Calculations with PBEsol in the unnamed code are used to find the share of O replaced by S at which the density of PaO2 (fluorite) equals 11.2 g/cm³ within 0.2 g/cm³. Only the settings 0, 25, 50, 87.5 and 100 % are available for calculation, and no values in between can be run.

The first run, at 50 %, gives 8.7 g/cm³.

That lies below the target. To find the direction, a second run is made at 0 %, and it gives 11.1 g/cm³.

Since the result is within the tolerance, the search ends.